Finding the biaxial strain in the (0001) plane that sets the volume per atom of Al2O3 (R-3c)

Which biaxial strain in the (0001) plane brings the volume per atom of Al2O3 (R-3c) to 8.836 Å³? We accept results within 0.020 Å³. Each run is done with UPET at the PET-MAD-S 1.6 level. Runs can be done at 0, +0.8, +1.6 and +2.4 % and nowhere else. Any answer has to come from one of these settings.

The first run, at +0.8 %, gives 8.621 Å³.

The last result is too low. The relevant physics is that stretching a crystal usually gives it more volume. +2.4 % lies on the side this suggests. Its result is 8.835 Å³. This value is close enough to the target of 8.836 Å³. The search took two runs.